## Finding the strain along [001] under uniaxial stress that gives AlIn5P6 (P-4m2) a desired band gap

We ask at which strain along [001] under uniaxial stress the band gap of AlIn5P6 (P-4m2) reaches 0.809 eV, within 0.010 eV, and answer this with WC calculations in SIESTA. Structural relaxation was carried out separately, with PBE, ahead of these calculations. Runs are available at -2.4, -1.2, 0, +1.2 and +2.4 % and at no other settings.

At 0 %, the starting point, the result is 0.764 eV. This is too low, and a single run does not tell us which way to go, so we made a second run at −1.2 %. It gives 0.811 eV. This meets the target of 0.809 eV within the tolerance, which concludes the search.